Suppose we need the mean nearest-neighbour distance of CdO (rock salt) to be 2.253 Å, within 0.005 Å. We find the strain along [001] under uniaxial stress that achieves this by calculating with LDA in SIESTA at one setting after another. The available settings are -4.5, -3, -1.5 and 0 %. Any answer therefore has to be one of these values.

We begin at 0 % and obtain 2.325 Å.
The result so far is too high. Since stretching a crystal usually moves its atoms apart, the next setting should lie on the side that corrects this, so we ran -1.5 %, which gave 2.290 Å.
A linear estimate from the last two runs puts the target at roughly -3.1 %. The nearest setting available is -3 %, and the run there yields 2.255 Å.
This meets the target within the tolerance, and the search stops here. All together, three runs were made.

The next table gathers the runs from this section in the sequence in which they were done.

| strain (%) | mean nearest-neighbour distance (Å) |
|---|---|
| 0 | 2.325 |
| -1.5 | 2.290 |
| -3 | 2.255 |